This section searches 11 crystals of space group C222 for one with a formation energy of -2.91 eV/atom, within 0.10 eV/atom, calculating one candidate at a time with PBEsol in the unnamed plane-wave code. For each candidate, the table gives the known mean atomic mass.

| candidate | mean atomic mass (u) |
|---|---|
| Al5InAs6 | 58.3 |
| Hf2TiVO8 | 48.6 |
| Al2Ga4As5P | 61.5 |
| NbMo2Si6 | 50.4 |
| ZrSi2O6 | 27.0 |
| TiTa2Si6 | 64.3 |
| TaW2Ge6 | 109.4 |
| NiCuSn8 | 107.2 |
| AlIn3Tl2Sb6 | 125.9 |
| Na4Au3PdPb4 | 134.8 |
| NbGa6W2 | 97.7 |

Among crystals of space group C222, a higher mean atomic mass has mostly gone with a higher formation energy in earlier results, and the search uses this as a guide.

1. Starting with Na4Au3PdPb4, the calculation gives -0.23 eV/atom.
2. The next candidate, NbMo2Si6, has a lower mean atomic mass (50.4 u), as the last result was too high. It gives -0.60 eV/atom.
3. Since the result is too high, the next candidate has a lower mean atomic mass. ZrSi2O6, with 27.0 u, gives -2.95 eV/atom.

This is the crystal that was looked for, and the search ends here.